### Screening zinc-doped crystals by change in volume per atom

The search asks which of 14 zinc-doped crystals has a change in volume per atom of -0.5 %, within 0.1 %. The change in volume per atom is calculated with MACE-MPA-0+D3(BJ) in MACE 0.3.16, one candidate at a time.

Values of the distance to the site's neighbours for all candidates, taken from earlier calculations, appear in the following table.

| candidate | crystal structure | defect | mean distance to neighbours (Å) |
|---|---|---|---|
| GaSe | P-6m2 | Zn-doped, +1% biaxial strain in the (0001) plane, cell of 32 atoms | 2.4678 |
| InSe | P6_3/mmc | Zn-doped, cell of 32 atoms | 2.5484 |
| Cd2TeSe | P3m1 | Zn-doped, cell of 32 atoms | 2.6088 |
| Al2In3As4N | R3m | Zn-doped, cell of 30 atoms | 2.4521 |
| Li5NbO5 | C2/m | Zn-doped, cell of 33 atoms | 2.1055 |
| BaYCuS3 | Cmcm | Zn-doped, cell of 36 atoms | 2.3536 |
| HfS2 | CdI2 type | Zn-doped, cell of 27 atoms | 2.5545 |
| AlGaIn2Sb4 | Amm2 | Zn-doped, cell of 32 atoms | 2.6426 |
| Al2GaInN4 | P3m1 | Zn-doped, cell of 32 atoms | 2.0281 |
| AlCuO2 | R-3m | Zn-doped, +0.8% biaxial strain in the (0001) plane, cell of 28 atoms | 2.0600 |
| AlAgO2 | Pna2_1 | Zn-doped, cell of 32 atoms | 1.9523 |
| Mg2Al2Se5 | P-3m1 | Zn-doped, cell of 36 atoms | 2.4716 |
| GaCuSe2 | I-42d | Zn-doped, cell of 32 atoms | 2.4399 |
| AlGaIn2O6 | R3 | Zn-doped, cell of 40 atoms | 2.1183 |

Earlier results for zinc-doped crystals show that those with a larger distance to the site's neighbours mostly have a smaller change in volume per atom, and this guided the choice of candidates.

1. The search begins with Zn-doped GaSe, and the calculation gives 0.1 %.
2. The result is too high. A crystal with a larger distance to the site's neighbours is chosen next, namely Zn-doped Cd2TeSe, with 2.6088 Å, and the calculation gives -1.4 %.
3. The last two results, joined by a straight line, point to a distance to the site's neighbours of about 2.5242 Å. Since Zn-doped InSe comes nearest among those left, with 2.5484 Å, it is calculated next and gives -0.5 %.

With this the search ended, since this crystal meets the target of -0.5 %, after three runs in total.